The question here is which of 10 crystals of space group R-3c reaches an elastic constant C44 of 41 GPa, give or take 2 GPa. We calculated the elastic constant C44 one candidate at a time, using SevenNet-0 in SevenNet.

From earlier calculations we already know the formation energy for every candidate. These values are shown here:

```
candidate  formation energy (eV/atom)
ScInO3                          −2.46
TiZnO3                          −2.36
MgTiO3                          −2.88
LiTaO3                          −2.73
LiBiO3                          −1.22
NbCuO3                          −1.84
CuOsO3                          −0.75
Tl2O3                           −0.68
AgAu2Sn3                        −0.14
LiNbO3                          −2.48
```

Earlier results for crystals of space group R-3c show that those with a higher formation energy mostly have a lower elastic constant C44. We used this to guide which candidate to try.

1. The first candidate is Tl2O3, and its elastic constant C44 comes out as 26 GPa.
2. That falls short of the target. Moving to a lower formation energy, we tried LiBiO3 at −1.22 eV/atom, which gives 59 GPa.
3. A linear estimate based on the last two results gives a formation energy of about −0.93 eV/atom. Of the remaining crystals, CuOsO3 is closest at −0.75 eV/atom, and its result is 44 GPa.

We made three runs in total and did not find the crystal we were after. From what we have seen so far, and following the rule that guided the search, its formation energy should be somewhere between −0.75 eV/atom and −0.68 eV/atom. Unfortunately, no candidate we have not tried yet lies between those two values. The best we managed was 44 GPa, for CuOsO3.